## Si7Sn (R3) and pressure: a step-by-step search for a wanted volume per atom

In this example we want to find the pressure at which the volume per atom of Si7Sn (R3) comes to 18.46 Å³, within 0.07 Å³. We answer this with calculations using PET-OMat-S in UPET. Only 0, 1.5, 3, 4.5 and 6 GPa are available as settings for the runs, and any answer must be chosen from among them.

At 0 GPa, the starting point of the search, the result is 19.85 Å³. With a value that is too high, we can use what physics tells us to pick the next setting. In this case pressure lowers the volume per atom, which points toward 1.5 GPa, and that setting gives 19.45 Å³. The last step went in the right direction but not far enough, so we continue further to 3 GPa. This gives 19.09 Å³. A linear estimate from the last two runs points to roughly 5.6 GPa. The nearest setting we can use is 6 GPa, which gives 18.46 Å³. The result lies within the tolerance, which means the search is finished. Reaching 18.46 Å³ took four runs.